For TaCo6Mo (P-6m2), we search for the biaxial strain in the (0001) plane that gives a density of 11.575 g/cm³ within 0.020 g/cm³. The runs use PBEsol in the unnamed code. Calculations are available only at -2.25, -1.5, -0.75 and 0 %.

The search begins at -1.5 %, with a result of 11.829 g/cm³. The value so far is too high. Since stretching a crystal usually lowers its density, the next run uses -0.75 %. It gives 11.705 g/cm³. A straight line through the last two runs reaches the target at about +0.04 %. The nearest available setting is 0 %. It gives 11.584 g/cm³. This value is close enough to 11.575 g/cm³. The search is complete after three runs.

All runs described above are listed below in order.

| strain (%) | density (g/cm³) |
|---|---|
| -1.5 | 11.829 |
| -0.75 | 11.705 |
| 0 | 11.584 |